Calculations with PBEsol in Quantum ESPRESSO are used to find a pressure for Zn2PI (R3m). At that setting, the mean nearest-neighbour distance should equal 2.381 Å within 0.001 Å. Calculations are available only at the following settings: 0, 0.5, 1 and 1.5 GPa.

The first setting is 0 GPa. It gives 2.390 Å. So far the result is too high. It is known that pressure usually brings the atoms closer together. The search therefore moves to 0.5 GPa. The value there is 2.385 Å. A straight line through the last two runs reaches the target at about 0.90 GPa. The nearest available setting is 1 GPa. It gives 2.380 Å. The result is close enough to 2.381 Å. The search is complete after three runs.